Here is our question. At which thickness of a film with (110) faces does the ionisation energy of Sc3InN4 (P4/mmm) reach 4.301 eV, within 0.006 eV? We answer it with HSE06+D3(BJ)-ATM calculations in the unnamed code. The crystal structures were relaxed before these calculations. This was done with another method, PBE. Only the following settings can be chosen for a run: 4.6, 6.8, 9.1 and 11.4 Å.

We begin at 9.1 Å. The first run gives 4.409 eV. The result is above the target. We do not yet know the direction to move. We try 6.8 Å and get 4.408 eV. The last step went the right way. It did not go far enough. So we continue to 4.6 Å, which gives 4.298 eV. That is what we wanted. The target of 4.301 eV is reached within the tolerance, and the search ends after three runs.